## Crystals of three elements and their Debye temperatures: finding the one we needed

Among 11 crystals of three elements, we looked for a crystal whose Debye temperature came to 957.6 K, to within 20.0 K, running LDA in Quantum ESPRESSO 7.5 for one candidate at a time.

Here is the volume per atom for each candidate, as known from earlier calculations.

\begin{tabular}{lr}
\hline
candidate & volume per atom (Å³) \\
\hline
BaHF (half-Heusler) & 18.9 \\
TiSiO4 (Cmmm) & 8.9 \\
PbTiO3 (cubic perovskite) & 11.7 \\
ZrCO4 (I4\_1/amd) & 9.1 \\
Sc3AlPb (Pm-3m) & 24.8 \\
ScGaNi2 (Heusler) & 12.8 \\
ZrPdGe (half-Heusler) & 18.4 \\
TaAgO3 (cubic perovskite) & 11.9 \\
NaTaO3 (cubic perovskite) & 11.9 \\
SrIn2H2 (P-3m1) & 17.9 \\
LaSn2Pb (P4/mmm) & 26.6 \\
\hline
\end{tabular}

The choice was guided by earlier results for crystals of three elements, where those with a larger volume per atom mostly had a lower Debye temperature.

The first candidate was Sc3AlPb, and its Debye temperature came out as 288.6 K.

Since the result was below the target, we moved to a smaller volume per atom and took TiSiO4 (8.9 Å³), which gave 953.9 K.

We stopped at TiSiO4, with 953.9 K, close enough to 957.6 K and reached after two runs.